### Screening crystals of two elements by density

Which of the 14 crystals of two elements reaches a density of 7.6 g/cm³, within 0.5 g/cm³, follows from calculations with PBE in VASP, run for one candidate at a time.

The candidates and their known mean atomic masses are as follows.

```
candidate         mean atomic mass (u)
InSn (P4/nmm)                      117
SnPb (R-3m)                        163
InP (NiAs type)                     73
AgPb2 (P6/mmm)                     174
CoIr (Pm)                          126
AlFe (CsCl type)                    41
Cu2Se (F-43m)                       69
KF (rock salt)                      29
TiAl (NiAs type)                    37
MgO2 (R-3m)                         19
Ni4Pt (R-3m)                        86
Cu5Pt (P2/m)                        85
GaPt (P4/mmm)                      132
TiCu (Pmma)                         56
```

Earlier results for crystals of two elements show that those with a higher mean atomic mass mostly have a higher density. This guides the choice of candidates.

InP comes first and gives 5.6 g/cm³. The value is too low, so Ni4Pt, with a higher mean atomic mass of 86 u, comes next and gives 11.7 g/cm³. The result exceeds the target. The search moves to a lower mean atomic mass and takes Cu5Pt (85 u), which gives 11.2 g/cm³. The search ends without a match. The results so far and the rule that guides the search place the wanted crystal at a mean atomic mass between 73 u and 85 u, but no untried candidate falls in that range. The closest result belongs to InP, at 5.6 g/cm³.